Finding the pressure that gives Ga2O3 (R-3c) the desired minimum direct gap

This section follows a search for the pressure that brings the minimum direct gap of Ga2O3 (R-3c) to 3.500 eV, with a tolerance of 0.030 eV, based on PBE runs in SIESTA 5.4.2. The geometries were taken from an earlier relaxation with PBEsol. Runs are available at 0, 3, 6 and 12 GPa and at no other settings, which means the setting in question can only be one of these.

The first run, at 0 GPa, gives 2.926 eV. The first run sat at one end of the available settings, and its value came out too low. That left settings on one side only, so the search moved to 6 GPa, which gave 3.223 eV. Drawing a straight line through the two most recent points puts the target at roughly 11.6 GPa, and the run at 12 GPa, the nearest available setting, yields 3.497 eV. With 3.497 eV at 12 GPa, the target of 3.500 eV is met, after three runs in total.